The aim here is to find the share of Al replaced by In at which the band gap of AlN (wurtzite) reaches 0.84 eV, within 0.20 eV. The calculations use PBE in Quantum ESPRESSO. Calculations were possible only at 0, 25, 50, 75 and 100 %.

The first run, at 25 %, gives 1.34 eV.

This is too high, but a single point does not show the direction, so we make a second run at 75 %. The result is 0.18 eV.

A straight line through the last two runs reaches the target at about 47 %. The nearest available setting is 50 %, which gives 0.88 eV.

With this result inside the tolerance, we can stop the search.

The table below lists all the runs described above, in the order in which they were made.

```
share replaced (%)	band gap (eV)
25	1.34
75	0.18
50	0.88
```